The question was at which pressure the band gap of P (R-3m) comes to 2.24 eV, within 0.20 eV. We answered it with DD-r2SCANH calculations in VASP. Structural relaxation was carried out earlier with a separate method, HSE06+D3. The accessible settings are restricted to 0, 2, 4 and 6 GPa.

The first run, at 0 GPa, gave 4.56 eV. The search began at an extreme setting. That run gave a value above the target. All remaining candidates therefore lie on one side. The next run, at 2 GPa, gives 2.70 eV. Since the last step moved toward the target without reaching it, we went on to 6 GPa. This gave 0.84 eV. The target falls between the values at 2 GPa and 6 GPa. A run at the intermediate setting 4 GPa gave 1.67 eV. The search ends without a suitable setting. The neighbouring settings 2 GPa and 4 GPa bracket the target of 2.24 eV. Both results lie outside the tolerance. The nearer result is 2.70 eV, obtained at 2 GPa. Linear interpolation places the target at about 2.9 GPa.